The pressure at which Li4MgZnSiGeO8 (Pm) attains a prescribed band gap

For Li4MgZnSiGeO8 (Pm), the pressure is sought at which the band gap equals 3.840 eV within a tolerance of 0.010 eV. The calculations use PBEsol in VASP 6.6.1. At settings other than 0, 1.5, 3, 4.5 and 6 GPa, no runs could be done.

At 3 GPa, the first calculation yields 3.882 eV. This value is too high. Since a single run does not indicate in which direction to proceed, a second run is made at 6 GPa. It gives 3.961 eV.

By a linear estimate based on the last two runs, the target lies at about 1.4 GPa. The next run is therefore at 1.5 GPa, with the result 3.837 eV. This result is close enough to the target of 3.840 eV, so the search stops here, after three runs in total.